## Finding the pressure that gives GaSb (I-4m2) the wanted lattice parameter a

At which pressure does the lattice parameter a of GaSb (I-4m2) come to 5.421 Å, within 0.002 Å? We answer this with calculations using PBEsol in Quantum ESPRESSO 7.5. The settings available for the runs were 0, 0.5, 1 and 1.5 GPa, and no others.

The search begins at 1.5 GPa, with a result of 5.397 Å. The value so far is too low. Since pressure usually shortens the lattice parameters, the next setting should lie on the side that corrects this, so we try 0.5 GPa, which gives 5.422 Å. Since the result now agrees with the target within the tolerance, no further runs are needed.